For MgZn7O8 (R3m), which biaxial strain in the (10-10) plane gives a mean nearest-neighbour distance of 1.9549 Å? Within 0.0004 Å is close enough. Calculations with rigid-ion Morse in LAMMPS 22 Jul 2025 will tell. Runs are only possible at -1.5, -1, -0.5 and 0 %.

Run one, at -1 %, returns 1.9577 Å.

The result so far is too high. Physics gives a guide here: stretching a crystal usually moves its atoms apart. Following it, we choose -1.5 % and obtain 1.9549 Å.

The target is met, so the search finishes.